The aim is to find the pressure at which PtSn3Se2S6 (Cm) has a lattice parameter a of 22.80 Å (within 0.06 Å), using PBE+D3(BJ) calculations carried out with VASP 6.6.1. Only the settings 0, 1, 2 and 3 GPa were accessible in the calculations.

The search begins at 0 GPa, where the result is 23.37 Å.
The value obtained so far is too high. Since pressure usually shortens the lattice parameters, the next run uses 1 GPa, which gives 22.83 Å.
This lies within the tolerance, so the search ends here.